To see where the lattice parameter b of Ta3NbRu4 (Pmmm) comes to 6.03 Å within 0.01 Å, I varied the pressure and calculated each case with MACE-MPA-0 in MACE. Of all the settings, only 0, 1.5, 3 and 6 GPa are open to me for runs.

At 0 GPa, the first result was 6.08 Å. The last result was too high, and since pressure usually shortens the lattice parameters, 3 GPa was the sensible next setting. That run gave 6.05 Å. Following a straight line through the last two results, I expected the target near 5.0 GPa. So I tried 6 GPa, the nearest setting, and got 6.02 Å. That falls within the tolerance, so I did not need further runs. It took three runs in all.